We sought, among 10 crystals that contain aluminium, a crystal with a maximum atomic spin moment of 4.10 μB to within 0.20 μB. Candidates were calculated one after another with PBE+U using VASP 6.6.1.

The following table gives the volume per atom of the candidates, taken from earlier calculations.

| candidate | structure | volume per atom (Å³) |
|---|---|---|
| Sr2Al3CoO8 | P2_1 | 14.48 |
| RbVAlO4 | Cm | 17.72 |
| Gd2AlRu2 | Cmce | 20.71 |
| LiMnAlO4 | Pnma | 9.60 |
| LaGd2Al4Au4 | Immm | 22.15 |
| NaCrAlO4 | P2_13 | 16.05 |
| Ba2AlFeO5 | Imma | 14.60 |
| MgAl2Fe2O6 | Pnnm | 11.74 |
| EuAl7Au3 | R-3c | 18.73 |
| EuAl3Ni2 | Cmcm | 17.22 |

For crystals that contain aluminium, earlier results indicate that the maximum atomic spin moment is mostly larger where the volume per atom is larger. The search made use of this relation.

1. For EuAl3Ni2, the first candidate, the calculation yields 6.73 μB.
2. The value lies above the target. The next candidate, MgAl2Fe2O6, has a smaller volume per atom of 11.74 Å³ and gives 3.75 μB.
3. To raise the result, we selected a crystal with a larger volume per atom: Ba2AlFeO5, at 14.60 Å³. Its calculation yields 4.22 μB.

With the tolerance met, this crystal is identified as the one sought.